The aim was to find the biaxial strain in the (001) plane that brings the density of GaAs (zinc blende) to 5.11 g/cm³, within 0.01 g/cm³. I calculated it with r2SCAN in GPAW. Only the settings -1.2, 0, +1.2 and +2.4 % are open to calculation here.

My first run was at 0 %, and the result is 5.25 g/cm³. The current value is too high. From physics, stretching a crystal usually lowers its density. The next setting is therefore +2.4 %, and there the value is 5.11 g/cm³. The result meets the target of 5.11 g/cm³ within the tolerance, so the search ends after two runs.